Which share of Lu replaced by Y gives LuNiSb (half-Heusler) a volume per atom of 20.04 Å³? The tolerance is 0.03 Å³. Runs with PET-OMAD-S in UPET settle this. Runs are available only at the following settings: 0, 25, 50, 75 and 100 %.

At 75 % the result is 20.39 Å³. The target is lower. With one run only, the way to go is unclear. The next run is at 100 %. It gives 20.56 Å³. Drawing a straight line through the last two results gives about 24 %. The closest setting available is 25 %. It yields 20.05 Å³. This lies within the tolerance, and the search ends.